### Reaching a target volume per atom in LaNb2AgO7 (I-4m2) by adjusting the pressure

The question is at which pressure the volume per atom of LaNb2AgO7 (I-4m2) reaches 13.6 Å³, within 0.1 Å³. Calculations with PBEsol in the unnamed plane-wave code are used to answer it. Runs can be carried out at 0, 2.5, 5, 7.5 and 10 GPa, and at no other setting.

Starting at 0 GPa, the calculation returns 14.4 Å³. So far the value is too high. The relevant fact is that pressure lowers the volume per atom. Accordingly, 2.5 GPa is tried next. Its result is 14.1 Å³.

A linear estimate from the last two results points to about 6.7 GPa. The closest setting that can be used is 7.5 GPa. It yields 13.6 Å³. The target is reached at 7.5 GPa, where the value is 13.6 Å³. Altogether three runs were made.

The table below lists all runs described above. They appear in the order in which they were made.

| pressure (GPa) | volume per atom (Å³) |
|---|---|
| 0 | 14.4 |
| 2.5 | 14.1 |
| 7.5 | 13.6 |